Calculations with r2SCAN in VASP are used to find the shear strain between [001] and [010] at which Ag3Sb (Pmm2) has a mean nearest-neighbour distance of 2.8770 Å, within 0.0020 Å. Runs are possible only at the following settings: 0, +1.5, +3 and +4.5 %.

The first run, at 0 %, gives 2.9189 Å. +1.5 % was chosen next and gave 2.9068 Å. It was selected because the first run, made at an extreme setting, gave a value that was too high, which leaves only the settings on one side. A straight line through the last two runs reaches the target at about +5.2 %. The nearest available setting, +4.5 %, gives 2.8758 Å. With this, 2.8770 Å is reached within the tolerance, and no further setting is tried.